Tuning the strain normal to the plane of HfSi2GeO8 (Imm2) through the biaxial strain in the (001) plane

The aim is to find the biaxial strain in the (001) plane at which the strain normal to the plane of HfSi2GeO8 (Imm2) reaches 1.17 %, within 0.10 %. Calculations with PET-MAD-S 1.6+D3(BJ) in UPET are used to answer this. Runs can be performed at -2, -1, +1 and +2 %, and at no settings in between.

A first calculation at +2 % returns -1.02 %. At this point the result is too low. It is known that a crystal that is stretched in a plane usually gets thinner across it. This points the search toward -1 %, where the value is 0.59 %.

A straight line through the last two runs reaches the target at about -2.1 %. The nearest available setting is -2 %, which gives 1.21 %. That value is close enough to the target of 1.17 %, and no further runs are needed.